Matching the mean nearest-neighbour distance of La2AlCo2As (P4mm) to a goal through the biaxial strain in the (001) plane

The question here is at which biaxial strain in the (001) plane the mean nearest-neighbour distance of La2AlCo2As (P4mm) reaches 2.635 Å, within 0.001 Å. We answer it with PBE calculations in VASP. The available settings are limited to 0, +0.5, +1 and +1.5 %.

Our first try is at 0 %, which gives 2.630 Å. Our current value is too low, and stretching a crystal usually moves its atoms apart. The search therefore moves to +0.5 %, which gives 2.635 Å. That is within the tolerance, so the search ends here.